This search goes through 10 crystals that contain arsenic looking for a band gap of 2.55 eV within 0.02 eV. The band gap of each candidate comes from a separate PBEsol calculation in SIESTA.

The table below lists the mean atomic mass of each candidate, which is already known.

```
candidate       structure  mean atomic mass (u)
InBSbAs              Pmm2                  80.6
Ca3In2As4            Pnnm                  72.2
GaInAsN              Pmm2                  68.4
CoAs6Te2            P-62m                  84.9
K2AgAs           P6_3/mmc                  65.2
SrLiAs              P-6m2                  56.5
AlIn2As3             Imm2                  80.2
Al2Ga2SbAsP2           Cm                  56.5
InAs          zinc blende                  94.9
BaCdAs2O7             P-1                  46.5
```

Earlier results for crystals that contain arsenic show that those with a higher mean atomic mass mostly have a smaller band gap. This guides which candidate to try next.

Our first calculation is for InBSbAs, with a result of 0.00 eV. That is too low, so we move to a crystal with a lower mean atomic mass: BaCdAs2O7, at 46.5 u. It gives 2.55 eV. This crystal meets the target within the tolerance. The search took two runs in total.